This search goes through 11 crystals that contain gallium to find one with a band gap of 0.442 eV within 0.090 eV. The calculations use PBE in PySCF 2.15.1, one crystal at a time. The crystal structures used here had been relaxed beforehand with PBEsol. Each candidate's mean atomic mass, which is known beforehand, is given below.

```
candidate      structure  mean atomic mass (u)
AlGa5N6             P3m1                  38.3
GaInSbAs            Pmm2                  95.3
GaIn2SbN2           P3m1                  74.9
GaAlSb2             P3m1                  85.1
Ga2O3              P-3m1                  37.5
Al2Ga2Sb3As           Pm                  79.2
GaInSb2             P3m1                 107.0
TbGaAg2          Heusler                 111.1
Al2GaP3             P3m1                  36.1
GaP          zinc blende                  50.3
Ga2InBN4            P3m1                  40.1
```

Among crystals that contain gallium, a higher mean atomic mass has mostly gone together with a smaller band gap in earlier results. The search uses this as a guide.

A first calculation, for GaInSbAs, yields 0.000 eV.

That is below the target, so we choose Al2Ga2Sb3As, whose mean atomic mass of 79.2 u is lower. It gives 0.449 eV.

The search ends with Al2Ga2Sb3As, whose result of 0.449 eV meets the target after two runs.